### Choosing the share of Zn replaced by Mg that gives ZnSe (wurtzite) a wanted Young's modulus

This search concerns ZnSe (wurtzite) and its Young's modulus. The target is 75 GPa, with a tolerance of 2 GPa. The setting to vary is the share of Zn replaced by Mg, and the runs use PET-OMAD-S in UPET. The only settings that can be computed are 0, 25, 50, 75 and 100 %.

A first calculation at 100 % yields 31 GPa.
The first run was made at a setting at one end of the range, and its value was too low, so only settings on one side remain. The next run therefore uses 50 %, which gives 50 GPa.
The value moved toward the target without reaching it. The search continues in the same direction at 25 %. It yields 59 GPa.
The direction was right, but the step was too short. We go further, to 0 %. This gives 76 GPa.
The result falls inside the tolerance. The search is complete.